## Tuning the density of NaMnPO4 (Pnma) by pressure

At what pressure does the density of NaMnPO4 (Pnma) reach 3.843 g/cm³, within 0.020 g/cm³? Calculations with r2SCAN in the unnamed code were used to find out. Calculations are available only at the following settings: 0, 3, 6, 9 and 12 GPa.

The first run, at 0 GPa, gives 3.471 g/cm³. The value so far is too low. Since pressure raises the density, the next setting to try is 6 GPa, which gives 3.672 g/cm³.

From the last two runs, a linear estimate places the target at about 11.1 GPa. At 12 GPa, the closest available setting, the result is 3.844 g/cm³. That is close enough to the target of 3.843 g/cm³, and the search ends.